**Dependence of the mean nearest-neighbour distance of Zn6Te3Se2S (Pm) on biaxial strain in the (001) plane**

At which biaxial strain in the (001) plane does Zn6Te3Se2S (Pm) reach a mean nearest-neighbour distance of 2.42 Å, within 0.01 Å? This is determined by calculations with PBEsol in VASP. The permitted settings are -3, -1.5, 0, +1.5 and +3 %. No other values can be requested.

The first run, at 0 %, gives 2.45 Å. Value so far: too high. Physically, stretching a crystal usually moves its atoms apart. The search therefore moves to -1.5 %, with the result 2.44 Å. From the last two points, a straight line predicts the target at about -4.5 %. Running at -3 %, the nearest available value, gives 2.42 Å. That lies within the tolerance, so no further runs are made.